Suppose we want the minimum direct gap of HfSeS (single layer) to be 0.725 eV, within 0.020 eV. At which biaxial strain in its plane does this happen? We find out through calculations with LDA, run in Quantum ESPRESSO 7.5. Only 0, +0.8, +1.6 and +2.4 % are available as settings for the runs, and any answer must be chosen from among them.

To get started, we calculate at 0 % and obtain 0.495 eV. Since the first run sat at the edge of the available settings and its value was too low, all remaining candidates lie on one side. Of these, +0.8 % comes next, and it gives 0.615 eV.

A linear estimate from the last two runs points to roughly +1.53 %. The nearest setting we can use is +1.6 %, which gives 0.722 eV. That result is close enough to the target, 0.725 eV, and the search ends after three runs.